Calculations with PBE0@PBE in GPAW are used to find the strain along [0001] under uniaxial stress at which AlGaO3 (R3c) has a minimum direct gap of 6.441 eV, to within 0.010 eV. The calculations used crystal structures that had been relaxed beforehand with PBEsol. The choice is limited to 0, +0.8, +1.6 and +2.4 %, because runs were possible only at these settings.

At 0 %, the first calculation gives 6.495 eV.

With the first run at the limit of the range and its value too high, only the settings on the far side were left to try. +0.8 % came next and gave 6.434 eV.

This meets the target within the tolerance, which ended the search.

Exactly 6.441 eV would lie at about +0.708 %, based on interpolation between the runs.